To identify a crystal with a mean nearest-neighbour distance of 2.514 Å (tolerance 0.030 Å) among 13 crystals of space group Pm, PBE calculations were run in VASP 6.6.1 for one candidate at a time. Known values of the mean atomic mass for all candidates were as follows.

| candidate | mean atomic mass (u) |
|---|---|
| Mg2ZnCdO4 | 36.30 |
| AlGaCo2Cu2As2 | 61.44 |
| Si4GePb2C5 | 54.95 |
| Sc3Al3In2N8 | 34.84 |
| Al3Ga3Co2Pt2 | 79.81 |
| Y3Al3InSbN8 | 43.52 |
| ZrSiC2 | 35.83 |
| LaYTi2O6 | 41.95 |
| Si2GePbO8 | 38.67 |
| KAgH2O2 | 30.16 |
| AlIn3Sb3As | 101.46 |
| PtIrSiGe | 122.00 |
| NiAg5Sn2 | 104.43 |

The choice was guided by earlier results for crystals of space group Pm, in which a higher mean atomic mass mostly went with a larger mean nearest-neighbour distance.

The first candidate was LaYTi2O6, for which the mean nearest-neighbour distance came out as 2.060 Å. The next candidate, AlIn3Sb3As, was chosen for its higher mean atomic mass of 101.46 u, because the previous value was too low. It gave 2.720 Å. Fitting a straight line to the last two points gave a mean atomic mass of roughly 82.89 u for the target. The candidate nearest to this, Al3Ga3Co2Pt2 (79.81 u), gave 2.474 Å. No further candidate was calculated. Taken together, the results and the search rule indicated mean atomic mass between 79.81 u and 101.46 u for the wanted crystal, yet no untried candidate had a value there. Of all the results, that of Al3Ga3Co2Pt2 came closest, with 2.474 Å.